### A target minimum direct gap among crystals of space group Cm

Using GPAW 26.7.0 with HSE06@PBE, we calculate the minimum direct gap of 9 crystals of space group Cm one at a time until one comes within 0.09 eV of 1.27 eV. Before these calculations, all structures were relaxed with PBEsol.

The candidates and their known mean atomic mass are as follows.

| candidate | mean atomic mass (u) |
|---|---|
| Mg3HgO4 | 42 |
| Ga3In2As3P2 | 73 |
| AlGa4InAs2P4 | 58 |
| In2AsP | 84 |
| Ge3PbS4 | 69 |
| Ge3Sn2Te3S2 | 90 |
| YAl2Ga2InN6 | 40 |
| Mg3CdO4 | 31 |
| Mg3ZnO4 | 25 |

Among crystals of space group Cm, earlier results indicate that the mean atomic mass and the minimum direct gap tend to move in opposite directions. This is used to guide the choice. Starting with Ge3PbS4, the calculation gives 1.72 eV. The last result is too high, which points to a crystal with a higher mean atomic mass. For Ga3In2As3P2, with 73 u, we get 1.22 eV. So this crystal is the one sought, found in two runs.